At which thickness of a film with (11-20) faces does the mean nearest-neighbour distance of AlAgO2 (R-3m) reach 1.9117 Å, within 0.0010 Å? We answer this with calculations using SevenNet-l3i5 in SevenNet. For this question, the set of allowed settings is fixed: 4.3, 5.8, 7.2 and 8.6 Å.

At 8.6 Å, the first run gives 1.9175 Å. The result of the first run, made at the edge of the range of settings, was above the target. This leaves settings on one side only. Of these, 7.2 Å is run next, with the result 1.9112 Å. This is within the tolerance, so the search ends.